## Finding the pressure at which NiAuSi4 (P4/mmm) reaches the wanted change in volume per atom

Using PBE in Quantum ESPRESSO, we search for the pressure at which the change in volume per atom of NiAuSi4 (P4/mmm) equals −2.38 % within 0.20 %. Runs are possible only at 1.5, 3, 4.5 and 6 GPa.

The first result, at 4.5 GPa, is −3.38 %. This falls short of the target. To learn the direction, we run at 6 GPa and get −4.44 %. A straight line through the last two runs reaches the target at about 3.1 GPa. The nearest available setting, 3 GPa, gives −2.30 %. This is within tolerance of the target, so the search ends.

Each run from this report appears below in the sequence in which it was made.

```
pressure (GPa)  change in volume (%)
4.5                            −3.38
6                              −4.44
3                              −2.30
```